Mean nearest-neighbour distance of PbTiO3 (P4mm) as a function of biaxial strain in the (001) plane

Search for the biaxial strain in the (001) plane that brings the mean nearest-neighbour distance of PbTiO3 (P4mm) to 1.992 Å, within 0.002 Å. The values are calculated with r2SCAN in VASP. The calculations can be done at -2, -1, 0, +1 and +2 % and at no other setting.

First run: -1 %, giving 1.985 Å. Because stretching a crystal usually moves its atoms apart and the current value is too low, the next setting to try is 0 %. This yields 1.992 Å. That meets the tolerance, and the search stops after two runs.